This search goes through 13 crystals that contain bismuth to find one with a maximum zone-centre phonon frequency without LO shift of 567.53 cm⁻¹ within 30.00 cm⁻¹. The calculations use SevenNet-0 in SevenNet 0.13.0, one crystal at a time. The table below gives the volume per atom of the candidates, as obtained in earlier calculations.

```
candidate     structure  volume per atom (Å³)
Ca2NbBiO6          Pmm2                16.956
Ba3SrBi2O9        P-3m1                17.527
Ba2BiSbS6          C2/m                27.583
TiPbBi2O6          Pmm2                17.535
K4AgAuBiSb           Cm                35.510
Pb2Bi            P6/mmm                32.001
Al2GaBBi4          P3m1                29.944
YPtBi          P4_2/mmc                26.178
LaAg2BiSe2O2       P4mm                20.159
InBiOF5            C2/m                15.479
GeBiSbSe4         I-4m2                28.028
Au3Bi2            P-3m1                24.979
LuBiSb               C2                28.436
```

For crystals that contain bismuth, previous results indicate that the maximum zone-centre phonon frequency without LO shift is mostly lower where the volume per atom is larger. This trend is used to choose candidates.

For Ba2BiSbS6, the first crystal calculated, the result is 307.56 cm⁻¹. Since the value is too low, the next candidate is LaAg2BiSe2O2, with a smaller volume per atom of 20.159 Å³. Its result is 399.93 cm⁻¹. The result lies below the target. We therefore move to a smaller volume per atom and calculate InBiOF5 (15.479 Å³), which yields 559.72 cm⁻¹. The search is complete after three runs, with this crystal as the result.